The question is which thickness of a hydrogen-capped film with (110) faces brings the band gap of SiGe (zinc blende) to 1.15 eV, with a tolerance of 0.03 eV. It is answered with WC calculations in GPAW. Only the following settings can be computed: 5.9, 7.9, 9.8 and 11.8 Å.

Starting at 5.9 Å, the result is 1.44 eV. The first run used the setting at one end of the range. Its value was too high. Only settings on one side are left, so 7.9 Å is next. It gives 1.15 eV. This meets the target within the tolerance. The search ends after two runs.